### Searching crystals of space group P4mm that contain oxygen for a wanted density

This entry searches 14 crystals of space group P4mm that contain oxygen for one with a density of 7.6 g/cm³, allowing 0.1 g/cm³. I calculate candidates in turn with SevenNet-0, using SevenNet 0.13.0.

The following table gives the known mean atomic mass for every candidate.

| candidate | mean atomic mass (u) |
|---|---|
| SrSn2PbO6 | 62.8 |
| Sr2ZrHfO6 | 54.1 |
| BaZrNbSnO6 | 53.6 |
| BaTiO3 | 46.6 |
| YbWSnO6 | 63.5 |
| Sr2SnPbO6 | 59.7 |
| MgHfO3 | 50.2 |
| Sr2ZrTiO6 | 41.0 |
| BaSrZrTiO6 | 46.0 |
| Ba2ZrTiO6 | 51.0 |
| Ca2ZrTiO6 | 31.5 |
| Re2MoTeO12 | 49.2 |
| LiTaO3 | 47.2 |
| ReMoO6 | 47.3 |

Earlier results for crystals of space group P4mm that contain oxygen show that those with a higher mean atomic mass mostly have a higher density. This guides the choice of the next candidate.

Starting with ReMoO6, the density is 5.5 g/cm³. The value falls short, so I move to YbWSnO6, where the mean atomic mass is higher (63.5 u). It gives 7.6 g/cm³. So this is the crystal that fits the target of 7.6 g/cm³. The search ends after two runs.